The question is which biaxial strain in the plane normal to [001] brings the shortest interatomic distance of HfO2 (fluorite) to 2.173 Å, within 0.002 Å. Calculations with PBEsol in the unnamed code answer it. Runs are possible only at -2, -1.5, -1, -0.5, 0, +0.5, +1, +1.5, +2 and +2.5 %.

Starting at +2 % yields 2.208 Å.
So far the result is too high. Since stretching a crystal usually moves its atoms apart, the next setting is +0.5 %. It gave 2.190 Å.
Fitting a straight line to the last two points puts the target at about -0.92 %. The run at -1 %, the nearest option, gives 2.172 Å.
This meets the target of 2.173 Å within the tolerance. The search stops after three runs.